### Exercise: finding a target change in volume per atom among point defects in crystals that contain tellurium

Among 12 point defects in crystals that contain tellurium, which one has a change in volume per atom of 2.8 %, to within 0.1 %? Each candidate is calculated in turn with PBE, using VASP 6.6.1.

For each candidate the distance to the site's neighbours is known from earlier work, and the values are shown below.

```
candidate    crystal structure                                                                 defect  mean distance to neighbours (Å)
InAuTeSe                   R3m                                             Pb-doped, cell of 28 atoms                           3.0669
Zn4Cd4Te7Se                 Pm                                                               12.5% Al                           2.7126
Mg3ZnTe4                 P-43m                                             Hg-doped, cell of 32 atoms                           2.8725
Li2ZrTeO6                   R3                                              V-doped, cell of 40 atoms                           1.9173
ZnCdTeSe                   R3m                                                               14.3% Al                           2.5643
CdHgTeS                   Pmm2                                             As-doped, cell of 32 atoms                           2.6153
Mg2TeS                      Cm  Cl-doped, +2.4% biaxial strain in the (11-20) plane, cell of 32 atoms                           2.8415
Cd5Te3Se2                  R3m                                                                16.7% P                           2.5533
CsCaYTe3                  Cmcm                                             Bi-doped, cell of 36 atoms                           3.2381
ReTeS                    F-43m                                                               12.5% As                           2.4968
AgSbTe2                   R-3m                                             Mg-doped, cell of 28 atoms                           2.9867
Sn2TeSe                   R-3m                                                                  25% I                           3.4489
```

Previous work on point defects in crystals that contain tellurium shows that a larger distance to the site's neighbours mostly comes with a larger change in volume per atom, which gives us a sensible order in which to try the candidates. We start with Cd5Te3Se2 with 16.7% P. Its change in volume per atom is calculated to be -1.0 %. Since the value is too low, we try Sn2TeSe with 25% I, whose distance to the site's neighbours is larger at 3.4489 Å. The result is 2.7 %. As this falls within the tolerance, the search ends with this crystal, after two runs in total.